### Selecting a crystal from crystals of space group P2_1 by its maximum atomic spin moment

This section asks which of 9 crystals of space group P2_1 reaches a maximum atomic spin moment of 2.5 μB, to within 0.1 μB. Candidates are calculated one by one with r2SCAN in the unnamed code. The structures were not relaxed at the level used here. They were relaxed beforehand with PBEsol.

For each candidate, the density of states near the Fermi level is available from earlier calculations. The table that follows gives these values.

```
candidate	DOS within 0.2 eV of the Fermi level (states/eV per atom)
FeMoSi2	0.55
NbMnGe2	0.52
MnGaFeAs	0.54
CoRuSi2	0.07
CrCoSi2	0.46
NbMnSi2	0.43
NbMnSn2	0.59
MnReGe2	0.52
CoRuSiGe	0.09
```

Within crystals of space group P2_1, earlier results show a trend. Those whose density of states near the Fermi level is higher mostly have a maximum atomic spin moment that is larger. This trend guides which candidate is taken next.

1. Beginning with CrCoSi2, the calculated maximum atomic spin moment is 0.7 μB.
2. Being below the target, this calls for a candidate with a higher density of states near the Fermi level. NbMnSn2, at 0.59 states/eV per atom, gives 3.6 μB.
3. Line through the last two results: density of states near the Fermi level ≈ 0.54 states/eV per atom. Nearest candidate left is MnGaFeAs at 0.54 states/eV per atom. It gives 2.5 μB.

The result meets the target of 2.5 μB within the tolerance. This crystal is the one sought, and the search ends after three runs.